At what biaxial strain in the (0001) plane does the minimum direct gap of PbSb2Te4 (R-3m) reach 0.837 eV within 0.010 eV? Runs with PBEsol0 in PySCF 2.15.1 settle this. Before these calculations, the geometries were relaxed with r2SCAN+rVV10. Calculations are available only at 0, +1.5, +3 and +4.5 %, so the answer must be chosen from these settings.

A first calculation at 0 % yields 1.032 eV. A value above the target at the extreme first setting leaves only the settings on one side. Of these, +3 % comes next and yields 0.830 eV. This meets the target of 0.837 eV within the tolerance, and no further runs are needed. An interpolation between runs gives about +2.90 % as the setting for exactly 0.837 eV.